**Tuning the volume per atom of Ca4Bi2O (I4/mmm) by share of Bi replaced by As**

At what share of Bi replaced by As is the volume per atom of Ca4Bi2O (I4/mmm) equal to 23.147 Å³, within 0.200 Å³? We answer with SevenNet-l3i5+D3(BJ) runs in SevenNet. Only the settings 0, 25, 50, 75 and 100 % can be used for runs.

A first run at 100 % yields 22.128 Å³. Result of the first run: too low, at the end of the range. Hence the search continues on the one remaining side, with 75 %, which gives 23.248 Å³. This matches 23.147 Å³ within the tolerance, which ends the search.